## Tuning the band gap of K2TaNbO6 (Fm-3m) through the share of K replaced by Na

For K2TaNbO6 (Fm-3m), the goal is a band gap of 2.492 eV within 0.008 eV, and LAK calculations in VASP are used to find the share of K replaced by Na that achieves it. Before these calculations, the structures had been relaxed with PBE. Runs were possible at 0, 25, 50, 75 and 100 % and at no other settings, which limits the question to these points.

At 75 %, the initial run gives 2.456 eV. That value falls short of the target, but one run alone does not tell which way to move, so we add a run at 50 %, which gives 2.408 eV. The straight line through the two latest points crosses the target at about 94 %, and the nearest available setting, 100 %, yields 2.493 eV. The result falls within the tolerance, which ends the search after three runs.